### Searching crystals of space group P-3m1 for a given basal-plane phonon-limited resistivity at 300 K

To find which of 9 crystals of space group P-3m1 reaches a basal-plane phonon-limited resistivity at 300 K of 88 μΩ cm (within 2 μΩ cm), I calculated candidates one after the other using r2SCAN in the unnamed plane-wave code. From calculations done before, the Drude plasma energy of each candidate is as follows:

```
candidate	Drude plasma energy (eV)
Ti3Cu2Mo	3.748
Hf3CN2	7.511
Sc2TiN3	4.399
Ti3CN2	6.561
Ti3MoGe2	3.440
Ti3MoSi2	3.444
Sc2ZrN3	4.913
Zr3CN2	7.136
Sc2HfN3	5.341
```

To choose, I relied on what earlier results show for crystals of space group P-3m1: where the Drude plasma energy is higher, the basal-plane phonon-limited resistivity at 300 K is mostly lower.

Starting with Ti3CN2, I got a basal-plane phonon-limited resistivity at 300 K of 18 μΩ cm. Too low, so I picked Ti3MoGe2, whose Drude plasma energy of 3.440 eV is lower. Its result was 89 μΩ cm. That matches the target of 88 μΩ cm, so the search among the crystals ended here after two runs.